Which biaxial strain in the (0001) plane puts the mean nearest-neighbour distance of SnSeS (P3m1) where I want it

Using PBE+D3(BJ) in VASP 6.6.1, I vary the biaxial strain in the (0001) plane until the mean nearest-neighbour distance of SnSeS (P3m1) is 2.659 Å to within 0.002 Å. I can only run the calculations at -1.5, -0.75, 0, +0.75 and +1.5 %.

I started at 0 % and got 2.643 Å. So far the result is too low. I know that stretching a crystal usually moves its atoms apart, so the next setting to try was +0.75 %. It gave 2.651 Å. A straight line through the last two runs reaches the target at about +1.50 %. The nearest setting available is +1.5 %, which gives 2.659 Å. That matches 2.659 Å within tolerance. Done.